Which of the crystals of 5 elements has the band gap we want

Out of 9 crystals of 5 elements, which one has a band gap of 0.638 eV, within 0.100 eV? We calculate band gap one candidate at a time with vdW-DF in SIESTA. All structures had already been relaxed with r2SCAN before these calculations.

For guidance, this is the known mean atomic mass of each candidate:

| candidate | mean atomic mass (u) |
|---|---|
| AlGa2In2As4P (Cm) | 72.67 |
| BaSrTiNbO6 (Pmmm) | 46.17 |
| KCdGeO3F (P-6m2) | 41.59 |
| KSrGeO3F (P-6m2) | 38.05 |
| Zn2Cu4GeSnSe8 (Amm2) | 75.50 |
| AlGaIn3As4P (Cm) | 77.18 |
| KBaGeO3F (P-6m2) | 45.15 |
| AlGa3InAs4P (Cm) | 68.16 |
| Zr2Hf2TaNbN6 (Amm2) | 74.78 |

Earlier results for crystals of 5 elements show that those with a higher mean atomic mass mostly have a smaller band gap. We can use that to guide the choice. First up is Zr2Hf2TaNbN6: 0.000 eV. Too low. Next is AlGa3InAs4P, whose mean atomic mass is lower at 68.16 u, and it gives 0.678 eV. So this is the crystal we were looking for.